## Screening crystals of space group P4mm that contain oxygen for a target density

Goal: a density of 5.68 g/cm³, within 0.10 g/cm³, among 10 crystals of space group P4mm that contain oxygen. Candidates are run singly with r2SCAN in VASP 6.6.1. The table gives the known mean atomic mass of every candidate.

```
candidate   mean atomic mass (u)
MgCdCu2O4                     41
VPbO3                         61
MoTeO6                        40
BaSrZrTiO6                    46
Ti2SiPbO6                     43
CaTi2SnO6                     35
WSeO6                         45
BaSnO2                        72
ZrTiPb2O6                     65
PbZrO3                        69
```

Earlier results for crystals of space group P4mm that contain oxygen mostly pair a higher mean atomic mass with a higher density. The next candidate is chosen on that basis.

The first candidate is BaSnO2, with a density of 6.43 g/cm³. ZrTiPb2O6 follows, chosen for its lower mean atomic mass of 65 u. Result: 7.83 g/cm³. The result for ZrTiPb2O6 moved away from the target, against the rule of thumb. Mean atomic mass is not the only factor. To bring the value down, MgCdCu2O4 (mean atomic mass 41 u, so lower) is tried: 5.11 g/cm³. From a straight line through the last two points, the target lies at a mean atomic mass of roughly 46 u. BaSrZrTiO6, with 46 u, comes closest and gives 5.65 g/cm³. The target is met within the tolerance, and this crystal ends the search.